This search covers 11 crystals of three elements. The goal is a band gap of 3.5 eV, within 0.2 eV. Each candidate is calculated in turn with HSE06 in VASP. The input structures had been relaxed with r2SCAN.

The mean atomic masses of all candidates are known in advance. They are shown below.

```
candidate  structure  mean atomic mass (u)
Cd2HgTe3      Cmc2_1                134.70
LaAlO3          P3m1                 42.78
Al3InSb4       I-42m                 85.35
Hf3NbAl12      Im-3m                 59.51
CdPb4Te5        I4/m                157.92
WTeO6           P4mm                 50.93
BeGeN2         I-42d                 27.41
GeC3O8            C2                 19.72
CdWSe4          Pnc2                102.02
Pd2Si3Ge       Pn-3m                 61.62
GaSiP            R3m                 42.93
```

The choice of candidate relies on earlier results for crystals of three elements. In those results, the band gap is mostly smaller where the mean atomic mass is higher.

1. First, GeC3O8 is calculated. It gives 6.5 eV.
2. The value is too high. The next crystal, Al3InSb4, has a higher mean atomic mass of 85.35 u. The result is 1.6 eV.
3. From a straight line through the last two results, the mean atomic mass should be about 59.90 u. Hf3NbAl12, with 59.51 u, is the nearest one left. It gives 0.0 eV.
4. The result for Hf3NbAl12 moved away from the target, against the rule of thumb. So the mean atomic mass is not all that counts. The search goes on. To bring the result up, BeGeN2 was tried, having a lower mean atomic mass of 27.41 u. It gives 4.5 eV.
5. By a straight line through the last two results, the target lies near a mean atomic mass of 34.54 u. The next candidate is LaAlO3, with 42.78 u. It gives 3.6 eV.

This matches the target of 3.5 eV within the tolerance. The search ends with this crystal.